At what share of Te replaced by Se does the bulk modulus of CdTe (zinc blende) reach 42.98 GPa, within 0.50 GPa? To be settled by PBEsol calculations in VASP 6.6.1. Possible settings for the runs: 0, 25, 50, 75 and 100 % only.

First run at 50 %: 46.53 GPa. Result above target, direction not yet known. A further run at 0 % gives 41.47 GPa. A straight line through the last two runs reaches the target at about 15 %. Nearest available setting is 25 %, which gives 43.86 GPa. The target of 42.98 GPa lies between the results of the neighbouring settings 0 % and 25 %. Both fall outside tolerance, so the search stops here. 25 % is the nearer, at 43.86 GPa. A straight line between them meets the target at roughly 16 %.